**A target minimum direct gap among crystals that contain indium**

The search here runs through 8 crystals that contain indium, looking for a minimum direct gap of 1.3 eV within 0.1 eV. Each candidate is calculated in turn with HSE06@PBE, using GPAW 26.7.0. These values rest on structures that had already been relaxed with a different method, LDA. Each candidate comes with a known mean atomic mass, shown in the following table.

```
candidate,structure,mean atomic mass (u)
Al2GaInO6,R3,33.5
GaInP2,Pmn2_1,61.6
Al2GaInS6,R3,43.1
In2AsP,P3m1,83.9
Al2GaInSe6,R3,71.2
GaInO3,P6_3/mmc,46.5
In2CdS4,spinel,67.2
GaInTe3,Cm,113.5
```

A useful pattern holds for crystals that contain indium in earlier results: a higher mean atomic mass mostly comes with a smaller minimum direct gap. To begin, GaInO3 is calculated. Its minimum direct gap is 3.7 eV. Since the value is above the target, In2AsP follows, its mean atomic mass of 83.9 u being higher. It returns 0.9 eV. By a linear estimate from the last two results, the target lies near a mean atomic mass of 78.6 u. The closest remaining candidate is Al2GaInSe6, at 71.2 u, which yields 1.3 eV. This is the crystal the search was looking for, found after three runs.